A search of crystals that contain tin for a given formation energy

Target: a formation energy of -1.93 eV/atom, within 0.08 eV/atom, among 10 crystals that contain tin. Method: SevenNet-l3i5 in SevenNet 0.13.0, one candidate per run.

For each candidate, the table lists the mean nearest-neighbour distance obtained in earlier calculations.

| candidate | mean nearest-neighbour distance (Å) |
|---|---|
| SnSiO4 (Pmma) | 1.718 |
| FeCoSn2 (P6/mmm) | 2.622 |
| Mg2SnO3 (Immm) | 2.135 |
| Ti6InSn (Pm-3) | 2.662 |
| SnO2 (fluorite) | 2.227 |
| Sr2ZrSnO6 (Pmm2) | 2.202 |
| SiSn (NiAs type) | 2.852 |
| SiGe2SnO8 (P3) | 1.712 |
| Si3Ge3Sn2 (P2_1) | 2.466 |
| ZrSn2PbO6 (P4/mmm) | 2.277 |

For crystals that contain tin, earlier results suggest that the mean nearest-neighbour distance and the formation energy mostly rise together. Candidates with a larger mean nearest-neighbour distance are therefore expected to have a higher formation energy. Starting with ZrSn2PbO6, the calculated formation energy is -1.47 eV/atom. Since the value is too high, the next crystal should have a smaller mean nearest-neighbour distance. The choice is Mg2SnO3, at 2.135 Å, and it yields -1.91 eV/atom. The deviation is within the tolerance. The crystal sought has therefore been found after two runs.